At which pressure does the lattice parameter b of CoNiB (Fmmm) reach 6.930 Å, to within 0.006 Å? Calculations with MACE-MPA-0 in MACE 0.3.16 answer the question. The available runs cover 0, 4, 8 and 16 GPa and nothing in between.

At 16 GPa, the first calculation yields 6.874 Å. It is known that pressure usually shortens the lattice parameters. With the current value too low, the search moves to 4 GPa and obtains 6.958 Å. A straight line through the last two runs reaches the target at about 8.0 GPa. The nearest available setting is 8 GPa, which gives 6.929 Å. This lies close enough to the target to end the search.